# On the share of In replaced by Al required for a given bulk modulus in In2O3 (R-3c)

The aim is to find the share of In replaced by Al at which In2O3 (R-3c) has a bulk modulus of 169 GPa, to within 2 GPa. Calculations were carried out with PBE in VASP 6.6.1. The available settings are limited to 0, 25, 50, 75 and 100 %.

The first run, at 0 %, gives 150 GPa. The value from the first run, taken at an end of the range, was too low. Since the search cannot go further in that direction, it proceeds to 25 %, where the value is 163 GPa. Since the last change was in the correct direction but insufficient, 75 % is tried next and yields 200 GPa. The results at 25 % and 75 % lie on either side of the target. A calculation at the intermediate setting 50 % yields 168 GPa. This result is close enough to the target, within the stated tolerance, and the search ends at this point.